**Target mean nearest-neighbour distance of CoIr (R-3m): search over biaxial strain in the (11-20) plane**

At which biaxial strain in the (11-20) plane does the mean nearest-neighbour distance of CoIr (R-3m) reach 2.5048 Å, within 0.0030 Å? This is determined by calculations with PBEsol in VASP. No settings other than -2.4, -1.6, -0.8 and 0 % were considered in the calculations.

The value obtained in the first run, at 0 %, is 2.5684 Å. The next run used -1.6 %, which gave 2.5273 Å. This setting was chosen on the side indicated by physics, since stretching a crystal usually moves its atoms apart and the preceding value was too high.

The last two runs, joined by a straight line, place the target at about -2.48 %. At -2.4 %, the nearest setting available, 2.5068 Å is obtained. The deviation from the target is within the tolerance. The search was therefore closed.